We want the thickness of a film with (001) faces that brings the ionisation energy of MgSiO3 (C2/m) to 6.649 eV, give or take 0.020 eV. Calculations with r2SCAN, run in the unnamed code, are used to find it. We can run at 5.6, 11.1, 16.7 and 22.2 Å and at no other settings.

Starting at 11.1 Å, the result is 6.323 eV.
The result falls short of the target, but one run alone says nothing about the direction, so 22.2 Å is tried next and gives 6.274 eV.
The change was in the wrong direction, so 5.6 Å, on the opposite side, is tried next. It gives 6.661 eV.
That is within the tolerance of the target, so the search stops here after three runs.

Table of runs below, listed in the order they were carried out.

| thickness (Å) | ionisation energy (eV) |
|---|---|
| 11.1 | 6.323 |
| 22.2 | 6.274 |
| 5.6 | 6.661 |